For 14 crystals that contain nitrogen, the task is to find one whose Young's modulus equals 337 GPa within 9 GPa, by calculating the Young's modulus of single candidates in UPET with PET-OMat-S. Values of formation energy from earlier calculations are given for all candidates in the following table.

| candidate | structure | formation energy (eV/atom) |
|---|---|---|
| TiCrWN3 | P3m1 | -0.713 |
| Li3FeN2 | Ibam | -0.451 |
| TiTa2CN2 | P-3m1 | -1.129 |
| ZrTaNb4N6 | C2/m | -1.104 |
| Mg6Zn2GaN | P4/mmm | 0.053 |
| Al3AsPN | Imm2 | -0.590 |
| B6As2PN3 | P31m | 0.015 |
| Sc4GaN5 | R3m | -1.401 |
| TiTa3N2 | P3m1 | -1.001 |
| TaN | WC type | -1.195 |
| Hf4NbN5 | I4/mmm | -1.646 |
| Ga3In4N7 | R3m | -0.129 |
| HfNb3N4 | R-3m | -1.148 |
| ZrTi3NbN5 | I4mm | -1.580 |

For crystals that contain nitrogen, earlier results indicate that the Young's modulus is mostly lower where the formation energy is higher. The candidates are chosen on this basis.

The search begins with ZrTaNb4N6, giving 272 GPa. Being below the target, the result points to a lower formation energy. For Sc4GaN5 (formation energy -1.401 eV/atom), the calculation gave 130 GPa. The value obtained for Sc4GaN5 runs counter to the rule of thumb, indicating that the formation energy is not all that matters. The search is therefore continued. To bring the value up, the next pick had a lower formation energy. It was Hf4NbN5, whose formation energy was -1.646 eV/atom, and the result was 332 GPa. This is within the tolerance of the target, so this crystal is the one sought, and the search was ended after three runs.